Calculations with HSE06 in the unnamed plane-wave code, one candidate at a time, are used to find which of 8 crystals that contain oxygen has a Fermi velocity of 9.7 ×10⁵ m/s, within 0.1 ×10⁵ m/s.

The mean atomic mass is already known for every candidate, as listed below.

```
candidate            mean atomic mass (u)
ZrO (rock salt)                      53.6
LaO2 (I4/mmm)                        57.0
Cu2O (antifluorite)                  47.7
CuAuO2 (R-3m)                        73.1
VSiO2 (R-3m)                         27.8
TaO (rock salt)                      98.5
NiPdO2 (R-3m)                        49.3
PdRuO2 (R-3m)                        59.9
```

We can be guided by a trend seen before in crystals that contain oxygen: those with a higher mean atomic mass mostly have a higher Fermi velocity.

For the first candidate, LaO2, we obtain a Fermi velocity of 6.7 ×10⁵ m/s. We are below the target, so we move to TaO, with a higher mean atomic mass of 98.5 u. Its result is 9.7 ×10⁵ m/s. This crystal meets the requirement, and we stop here after two runs.